Screening crystals that contain gallium for a set formation energy

The task is to find, among 13 crystals that contain gallium, a crystal with a formation energy of −0.44 eV/atom give or take 0.04 eV/atom. We work through the candidates one by one, using LDA in CP2K 2026.2.

From earlier calculations, we already know the mean nearest-neighbour distance of each candidate. The table below lists these values.

```
candidate    structure  mean nearest-neighbour distance (Å)
Ga4Sb3As           R3m                               2.5501
CaGaSiH           P3m1                               2.0391
AlGa4In3As8         Pm                               2.4725
AlGa3As2P2          Pm                               2.3620
AlGaInTe3         C2/m                               2.8875
Ga4SbAs2P         P3m1                               2.4261
Ga3AlN4             Cm                               1.9068
GaAgSeS            R3m                               2.4840
AlGa3SbN3         Pmm2                               2.0123
GaTlTeSe         P-6m2                               2.6174
AlGaInN3          P3m1                               1.9376
GaInAsP            R3m                               2.4114
GaAlN2          Pmn2_1                               1.8866
```

Earlier results for crystals that contain gallium show that those with a larger mean nearest-neighbour distance mostly have a higher formation energy as well. We use this to guide the choice among the candidates. Our first calculation is for AlGa4In3As8, with a result of −0.29 eV/atom. We are too high, which points to a crystal with a smaller mean nearest-neighbour distance. With 2.3620 Å, AlGa3As2P2 fits, and it gives −0.42 eV/atom. This is the crystal we were looking for.